Problem: which of 11 crystals that contain indium has a minimum direct gap of 0.468 eV, within 0.080 eV? The minimum direct gap is calculated for one candidate at a time with PBE+D3 in Quantum ESPRESSO 7.5. Before these calculations, all structures were relaxed with a different method, PBE.

The table gives the known mean atomic mass of the candidates.

<table>
<tr><th>candidate</th><th>structure</th><th>mean atomic mass (u)</th></tr>
<tr><td>AlInP2</td><td>P-4m2</td><td>50.9</td></tr>
<tr><td>AlIn3P4</td><td>Pmm2</td><td>61.9</td></tr>
<tr><td>AlGaIn2AsP3</td><td>Pmm2</td><td>61.8</td></tr>
<tr><td>GaInP2</td><td>P-4m2</td><td>61.6</td></tr>
<tr><td>InPS4</td><td>I-4</td><td>45.7</td></tr>
<tr><td>GaInN2</td><td>P3m1</td><td>53.1</td></tr>
<tr><td>BaIn2SbP</td><td>P6_3mc</td><td>103.9</td></tr>
<tr><td>InGaZnO4</td><td>R3m</td><td>44.8</td></tr>
<tr><td>In2PCl</td><td>Pmn2_1</td><td>74.0</td></tr>
<tr><td>GaInCu2O4</td><td>P-3m1</td><td>47.0</td></tr>
<tr><td>In2Si2O7</td><td>C2/m</td><td>36.2</td></tr>
</table>

Earlier results for crystals that contain indium show that those with a higher mean atomic mass mostly have a smaller minimum direct gap. This guides the choice of the next candidate.

1. For In2Si2O7, the first candidate, the result is 2.705 eV.
2. To bring the value down, In2PCl is calculated (mean atomic mass 74.0 u, higher): 0.468 eV.

This is the crystal we were looking for, so the search ends.